Our aim is a crystal with a density of 4.27 g/cm³, within 0.10 g/cm³, among 10 crystals of space group I4/mmm that contain germanium. We calculate candidates one after the other with PBE in the unnamed code. Below, we list the mean atomic mass of each candidate, available before the search.

```
candidate,mean atomic mass (u)
Ge5S,65.87
SiGeTe2S2,70.01
GeSb2,105.38
Ge2SnP2,65.18
Ti6Ge,51.40
Si6Ge,34.45
GeP5,37.92
CaGe2N3,37.89
Si2Ge,42.93
CuGe2,69.60
```

Earlier results for crystals of space group I4/mmm that contain germanium show that those with a higher mean atomic mass mostly have a higher density, and this guides the choice.

Our first calculation, for CuGe2, yields a density of 6.87 g/cm³. Too high. We therefore turn to Si6Ge, whose mean atomic mass is lower at 34.45 u, and obtain 3.27 g/cm³. By linear estimate from the last two results, the target lies near a mean atomic mass of 44.21 u. The closest remaining candidate, Si2Ge at 42.93 u, gives 4.34 g/cm³. With this result the crystal matches 4.27 g/cm³, and the search stops after three runs.